Finding the strain along [001] under uniaxial stress that gives TiVCN (P4/mmm) a chosen density

The strain along [001] under uniaxial stress is varied for TiVCN (P4/mmm). The aim is a density of 5.65 g/cm³, with a tolerance of 0.01 g/cm³. VASP computes each run with PBEsol. The available settings are 0, +1, +2 and +3 %. No others can be used.

We start at 0 %. The result is 5.69 g/cm³. The value so far is too high. We know that stretching a crystal usually lowers its density. The next setting is therefore +2 %. It gives 5.62 g/cm³. A straight line through the last two runs reaches the target at about +1.1 %. The nearest available setting is +1 %. It gives 5.65 g/cm³. The result is close enough to 5.65 g/cm³. No further run is needed.